We ask at which share of Se replaced by Te the volume per atom of GaAuGeSe4 (I-4) reaches 29.11 Å³, within 0.30 Å³, and answer this with calculations using MACE-MPA-0 in MACE. We restrict the runs to 0, 25, 50, 75 and 100 %, and no intermediate settings are computed.

We begin at 100 % and obtain 31.92 Å³. With the first run at the edge of the range and its value too high, every remaining candidate lies on one side. The search turns to 75 % and obtains 30.55 Å³.

The linear estimate from the last two runs points to about 49 %. We run the nearest available setting, 50 %, and obtain 28.93 Å³. This meets the target of 29.11 Å³ within the tolerance, so no further runs are needed.

All of these runs appear in the following table, in the order in which they were carried out.

```
share replaced (%),volume per atom (Å³)
100,31.92
75,30.55
50,28.93
```